**The electronic permittivity of WS2 (R3m) as a function of biaxial strain in the (0001) plane**

The question for WS2 (R3m) is which biaxial strain in the (0001) plane puts its electronic permittivity at 11.68, allowing 0.01 either way. We find out with PBE+D3(BJ) calculations in VASP. The settings available for the runs were -2.25, -1.5, -0.75 and 0 %, and no others.

We start at 0 %, which gives 11.78.

With the first run at an extreme setting and its value too high, every remaining setting lies on one side of it. Of these, we take −1.5 % next, and it gives 11.61.

Going by a straight line through the last two runs, the target lies at about −0.88 %. So the next run is at −0.75 %, the nearest possible setting, which gives 11.68.

Since the result now agrees with the target within the tolerance, no further runs are needed.